Setting the mean nearest-neighbour distance of ZrHfO4 (Pc) by varying the strain along [010] under uniaxial stress

Our question concerns ZrHfO4 (Pc): which strain along [010] under uniaxial stress yields a mean nearest-neighbour distance of 2.0891 Å within 0.0010 Å? We proceed by running PBE calculations in GPAW 26.7.0. Calculations are available only at -2, -1, 0, +1 and +2 %, so the answer has to be one of these settings.

At +1 %, the starting point, the result is 2.0821 Å. With the value too low, the relevant fact is that stretching a crystal usually moves its atoms apart. Accordingly the next run uses +2 %, giving 2.0890 Å. This meets the target: at +2 % the result is 2.0890 Å, after two runs in all.